# Searching among crystals with the cubic perovskite structure for a crystal with a chosen elastic constant C12

Among 9 crystals with the cubic perovskite structure, the aim is to find a crystal with an elastic constant C12 of 174.9 GPa, within 4.0 GPa. Each candidate is calculated in turn, using HSE06 in VASP.

The following table gives the volume per atom of the candidates, taken from calculations made earlier.

| candidate | volume per atom (Å³) |
|---|---|
| KTaO3 | 12.7 |
| LiTaO3 | 12.1 |
| CaSiO3 | 9.1 |
| SrTiO3 | 11.8 |
| SrSnO3 | 13.4 |
| NaTaO3 | 12.2 |
| TaAgO3 | 12.4 |
| CsPbBr3 | 42.4 |
| LiPbBr3 | 41.2 |

The choice is guided by earlier results for crystals with the cubic perovskite structure, where the elastic constant C12 is mostly lower when the volume per atom is larger. Starting the search, KTaO3 is calculated first and gives 86.3 GPa. Since the result lies below the target, a crystal with a smaller volume per atom is taken next: CaSiO3, at 9.1 Å³, which gives 172.9 GPa. Since the result lies within the tolerance around the target of 174.9 GPa, this crystal is the one sought, and the search is complete.